Matching a target band gap within crystals of three elements

Which of 12 crystals of three elements comes to a band gap of 3.463 eV, give or take 0.100 eV? To find out, PBE calculations in ABINIT are run for one candidate at a time. Earlier calculations have already provided the formation energy of every candidate, summarised in the table that follows.

| candidate | formation energy (eV/atom) |
|---|---|
| Ta6CN2 (P312) | −0.85 |
| LiAsSe2 (Cc) | −0.56 |
| Nb2Mo4N3 (C2/m) | −0.52 |
| TaRh2Ir (P4/mmm) | −0.64 |
| Sc2GaN3 (C2/m) | −1.25 |
| Sc5Al3N8 (P3m1) | −1.51 |
| ZnPbTe2 (P-4m2) | −0.28 |
| TiZnPt2 (Heusler) | −0.74 |
| Ag2Si2O5 (P2) | −1.79 |
| TiZnAg2 (Heusler) | −0.01 |
| YAl3N4 (P3m1) | −1.25 |
| LiNbO3 (R3c) | −2.57 |

Earlier results for crystals of three elements point to a tendency for the band gap to be smaller when the formation energy is higher, and the search makes use of this.

The search opens with LiAsSe2, for which the result is 0.672 eV. To bring the result up, a crystal with a lower formation energy is needed, and Ag2Si2O5, with a formation energy of −1.79 eV/atom, gives 1.148 eV. The value is too low, which points to a lower formation energy. The next choice, LiNbO3 at −2.57 eV/atom, yields 3.518 eV. This result lies within the tolerance, and the crystal is the one sought.